Finding a wanted band gap among crystals of two elements

Which of 13 crystals of two elements has a band gap of 5.08 eV, to within 0.10 eV? We calculate the band gap one candidate at a time with PBE+D3 in GPAW. All calculations start from structures relaxed with PBE.

Below, each candidate is shown with its mean atomic mass, which is known beforehand.

| candidate | mean atomic mass (u) |
|---|---|
| HgTe (P3_221) | 164.1 |
| SiO2 (rutile) | 20.0 |
| HgTe (P6_3/mmc) | 164.1 |
| InP (zinc blende) | 72.9 |
| SrSi (Cmcm) | 57.9 |
| CuSe (wurtzite) | 71.3 |
| LiIn2 (CdI2 type) | 78.9 |
| Al2Cu (antifluorite) | 39.2 |
| SnO2 (Pbcn) | 50.2 |
| GeO2 (P6_222) | 34.9 |
| MgS (wurtzite) | 28.2 |
| HgTe (zinc blende) | 164.1 |
| Ga2O3 (C2/m) | 37.5 |

The choice is guided by a trend seen in earlier results for crystals of two elements: a higher mean atomic mass mostly means a smaller band gap. The first candidate is HgTe (P3_221), and its band gap comes out as 0.58 eV. This is too low, so we go to a crystal with a lower mean atomic mass: MgS, whose mean atomic mass is 28.2 u. It gives 3.27 eV. Too low, so we pick a lower mean atomic mass. For SiO2, with 20.0 u, we get 5.08 eV. This crystal is the one we were looking for.